The task is to find, among 12 crystals of space group P3m1 that contain lead, a crystal whose volume per atom is 23.37 Å³. A deviation of 0.70 Å³ is allowed. The calculations use MACE-MPA-0 in MACE 0.3.16, one crystal after another.

Each candidate comes with a known mean atomic mass, shown in the table.

```
candidate   mean atomic mass (u)
CdPbTeSe                  131.55
Si2Sn3Pb3                 129.24
ZnPbS2                     84.17
GePbC                      97.28
Si5Ge6Pb                   65.28
CdPbS2                     95.93
MnPbAsP                    92.01
Pb6Te2Se3S                147.28
Cd2Pb2SeS3                101.80
HgPbS2                    117.98
SiPbC2                     64.83
K2Pb2SbP                  107.55
```

For crystals of space group P3m1 that contain lead, earlier results link the two properties: a higher mean atomic mass mostly comes with a larger volume per atom. This tells us which candidate to try. First we calculate Pb6Te2Se3S. This gives 31.38 Å³. We are too high. A crystal with a lower mean atomic mass should help. Si2Sn3Pb3 has 129.24 u and gives 33.56 Å³. For Si2Sn3Pb3 the value moved the wrong way. The rule of thumb fails here. The mean atomic mass alone does not decide the result. We continue. We are too high. A crystal with a lower mean atomic mass should help. CdPbS2 has 95.93 u and gives 30.77 Å³. The value is above the target. The next candidate should have a lower mean atomic mass. We take Si5Ge6Pb, whose mean atomic mass is 65.28 u. The result is 23.29 Å³. The search ends here, since this crystal is the one we looked for.